### Finding the shear strain between [0001] and [11-20] that gives CoNiIr (P3m1) a set mean nearest-neighbour distance

The question is which shear strain between [0001] and [11-20] brings the mean nearest-neighbour distance of CoNiIr (P3m1) to 2.4675 Å, within 0.0030 Å. Each run uses PET-OMat-S in UPET 0.3.1. Only the settings 0, +1.5, +3 and +4.5 % are available for runs.

Starting at 0 % gives 2.5190 Å.

The first run used the extreme setting and gave a value that is too high, so only settings on one side remain. The next is +1.5 %, which gives 2.5019 Å.

On a straight line through the last two points, the target lies at about +4.5 %. A run at the nearest setting, +4.5 %, gives 2.4682 Å.

That meets the target of 2.4675 Å within tolerance. The search stops here, after three runs.